Which of 11 films with (010) faces had an ionisation energy of 4.69 eV, to within 0.10 eV, was determined by calculating one candidate at a time with r2SCAN in GPAW 26.7.0.

Earlier calculations had already given the band gap of every candidate. These values were as follows.

| candidate | crystal structure | film | band gap (eV) |
|---|---|---|---|
| GeSnO4(010) | Cmmm | 13.3 Å | 1.57 |
| Ga2InSb3(010) | Imm2 | 13.5 Å | 0.76 |
| SnSiO4(010) | P2_12_12 | 9.8 Å | 2.53 |
| PbSO3(010) | P2_1/m | 8.1 Å | 2.84 |
| Al2GaAs3(010) | Imm2 | 12.1 Å | 1.40 |
| Al3As2P(010) | Imm2 | 11.9 Å | 1.47 |
| In3SbAsP(010) | Cm | 4.4 Å | 1.77 |
| SiSn(010) | Imm2 | 7.4 Å, H-capped | 1.20 |
| Si2N2O(010) | Cmc2_1 | 11.1 Å | 3.75 |
| Si3Sn(010) | Fmm2 | 9.6 Å, H-capped | 0.96 |
| CaCd2C3N6(010) | C2/m | 16.0 Å | 2.87 |

For films with (010) faces, earlier results showed that the ionisation energy was mostly higher where the band gap was larger. The search made use of this.

The first candidate, PbSO3(010), gave an ionisation energy of 6.16 eV.

The result exceeded the target, and Al3As2P(010), whose band gap was 1.47 eV, was chosen for its smaller band gap. It gave 5.71 eV.

Since the value was above the target, the search moved to a smaller band gap with Si3Sn(010), at 0.96 eV, which gave 4.63 eV.

This was the crystal that had been looked for, and the search ended.